This entry searches 13 crystals of two elements for one with a volume per atom of 20.8 Å³, within 0.5 Å³. Each candidate is calculated in turn with revPBE+D3 in GPAW 26.7.0.

The mean atomic mass of each candidate is already known and listed below.

| candidate | structure | mean atomic mass (u) |
|---|---|---|
| BN | P6_3/mmc | 12.4 |
| GaP | wurtzite | 50.3 |
| TiSe2 | CdI2 type | 68.6 |
| SiC | P6_3mc | 20.0 |
| GaAs | wurtzite | 72.3 |
| SnO2 | P4_2/mnm | 50.2 |
| TaS2 | CdI2 type | 81.7 |
| ZnS | wurtzite | 48.7 |
| TiO2 | P4_2/mnm | 26.6 |
| CuO | Cccm | 39.8 |
| SiO2 | R32 | 20.0 |
| TaS2 | P6_3/mmc | 81.7 |
| BeSe | zinc blende | 44.0 |

In earlier results for crystals of two elements, the ones with a higher mean atomic mass mostly had a larger volume per atom as well. This serves as a guide for the search.

The search starts with SiO2, which gives 16.3 Å³. Since the result is below the target, a crystal with a higher mean atomic mass comes next. BeSe, at 44.0 u, gives 17.0 Å³. The value falls short, so the search turns to TiSe2, whose mean atomic mass is higher at 68.6 u. Its result is 21.9 Å³. That is above the target. Next comes GaP, with a lower mean atomic mass of 50.3 u, and it gives 20.9 Å³. That is close enough to 20.8 Å³, which makes this the crystal the search was after.